Which of 9 crystals of space group Cm that contain nitrogen has a formation energy of −1.21 eV/atom, within 0.05 eV/atom? The formation energy is calculated with r2SCAN in VASP, one candidate at a time.

Earlier calculations give the volume per atom for each candidate, as listed below.

| candidate | volume per atom (Å³) |
|---|---|
| YScAl2N4 | 10.992 |
| GaIn5As3N3 | 20.425 |
| Sc3Al3In2N8 | 10.671 |
| YScB2N4 | 12.241 |
| In4SbPN2 | 22.242 |
| GaIn4Sb4N | 28.893 |
| YScGa2N4 | 11.623 |
| Zr2WMo3N6 | 10.799 |
| AlBN2 | 8.656 |

In crystals of space group Cm that contain nitrogen, as earlier results show, the formation energy mostly rises with the volume per atom: a larger volume per atom goes with a higher formation energy. This guides the search.

First comes In4SbPN2, with a formation energy of 0.10 eV/atom. The result is above the target. A crystal with a smaller volume per atom is next, AlBN2 at 8.656 Å³, and it gives −1.19 eV/atom. This crystal is the one that was looked for, and the search ends after two runs.